Candidates for a given mean nearest-neighbour distance among crystals of space group Amm2

The question addressed is which of 13 crystals of space group Amm2 has a mean nearest-neighbour distance of 2.6856 Å, within 0.0300 Å. The mean nearest-neighbour distance is calculated one candidate at a time with r2SCAN+D3(BJ)-ATM in the unnamed plane-wave code.

The table below lists the known mean atomic mass of each candidate.

| candidate | mean atomic mass (u) |
|---|---|
| Ba2TiSnO6 | 53.72 |
| Ga3InAsP3 | 61.48 |
| NaAlTe2 | 76.29 |
| GaIn3As3P | 83.74 |
| RbTaO3 | 62.88 |
| Ga4SbAs2P | 72.68 |
| AlGa2InP4 | 50.64 |
| AlAgTe2 | 97.51 |
| ZrTi3N4O2 | 32.29 |
| Zr3TiN4O2 | 40.96 |
| AlGa2InSb4 | 96.04 |
| GaIn3SbAs3 | 95.09 |
| Ga3InSb3As | 95.52 |

In choosing candidates, use is made of earlier results for crystals of space group Amm2, in which a larger mean nearest-neighbour distance was mostly found where the mean atomic mass was higher.

A first calculation was made for AlGa2InP4, giving 2.3779 Å. Since the result was too low, Ga4SbAs2P was chosen next for its higher mean atomic mass of 72.68 u. A value of 2.4256 Å was obtained. The value is too low. The search moves to a higher mean atomic mass. For GaIn3SbAs3, with 95.09 u, the result is 2.6019 Å. To bring the result up, a candidate with a higher mean atomic mass is needed. The next calculation is for AlAgTe2, with a mean atomic mass of 97.51 u, and gives 2.7575 Å. Since the result was too high, Ga3InSb3As was chosen next for its lower mean atomic mass of 95.52 u. A value of 2.6083 Å was obtained. The value is too low. The search moves to a higher mean atomic mass. For AlGa2InSb4, with 96.04 u, the result is 2.6712 Å. The result matches the target, 2.6856 Å, and this crystal is accepted. The search is completed after six runs.